Among 10 crystals of space group I4/mmm that contain palladium, we look for a mean nearest-neighbour distance of 2.7234 Å within 0.0300 Å, computing each candidate with PBEsol in VASP 6.6.1.

We start from the mean atomic mass, which is known for all candidates:

```
candidate,mean atomic mass (u)
Nb3Pd4,101
LuPd2Si2,89
BaPd2P2,82
Pd3Mo,104
Na2PdH4,22
PdIr2,164
K2PdH4,27
Cu2PdH2,47
TiPd2,87
NiPd2Si6,49
```

The choice follows a trend seen in earlier results for crystals of space group I4/mmm that contain palladium. Those with a higher mean atomic mass mostly also have a larger mean nearest-neighbour distance.

We start with NiPd2Si6. The calculation gives 2.4145 Å.

The result lies below the target. We move to a higher mean atomic mass and choose TiPd2 (87 u), which yields 2.6529 Å.

Drawing a straight line through the last two results, we expect the target at a mean atomic mass of about 98 u. The nearest candidate left is Nb3Pd4 (101 u), which yields 2.7048 Å.

This crystal is the one the search looks for, and the search ends after three runs.